**Target work function among films that contain antimony**

Among 14 films that contain antimony, one with a work function of 3.9 eV ± 0.1 eV is to be found. PBE calculations in SIESTA are made for one candidate at a time. The mean nearest-neighbour distance of each candidate, known from earlier calculations, is listed in the table below.

| candidate | crystal structure | film | mean nearest-neighbour distance (Å) |
|---|---|---|---|
| MnSb4(110) | – | 8 Å, Sb at the surface | 2.75 |
| LuScBiSb(11-20) | – | 9 Å, Bi at the surface | 2.94 |
| MnSb3P(110) | – | 8 Å, P at the surface | 2.52 |
| PdSb(10-10) | NiAs type | 3.6 Å | 2.72 |
| Zr3Sb2As(001) | – | 8 Å, As at the surface | 2.83 |
| Ni3Sn2Sb2(001) | C2/m | 10.4 Å | 2.59 |
| CuAuSb(100) | – | 8 Å, Au at the surface | 2.69 |
| NbSbF(11-20) | R3m | 4.6 Å | 2.38 |
| Zr3PbSb2(001) | – | 8 Å, Pb at the surface | 2.93 |
| MgZrSb2(11-20) | R-3m | 8.1 Å | 2.88 |
| Sn4Sb(001) | – | 8 Å, Sb at the surface | 3.09 |
| ZrSb(001) | – | 8 Å, Sb at the surface | 2.91 |
| BiSb3(0001) | – | 15 Å, Bi at the surface | 2.97 |
| Cu2Sb(100) | – | 8 Å, Cu at the surface | 2.56 |

For films that contain antimony, earlier results indicate that the work function is mostly smaller when the mean nearest-neighbour distance is larger. This trend was applied when selecting candidates. For BiSb3(0001), the first candidate, a work function of 3.4 eV is calculated. The value lies below the target, and a candidate with a smaller mean nearest-neighbour distance is taken: MnSb4(110) (2.75 Å), which gives 4.5 eV. Fitting a straight line to the last two results gives a mean nearest-neighbour distance of about 2.87 Å. So MgZrSb2(11-20) is next, at 2.88 Å. Its result is 4.2 eV. Following a straight line through the last two results, a mean nearest-neighbour distance of about 3.01 Å should fit. LuScBiSb(11-20), with 2.94 Å, is the nearest remaining and gives 3.8 eV. The target of 3.9 eV is met within the tolerance, so this crystal is the one that was looked for.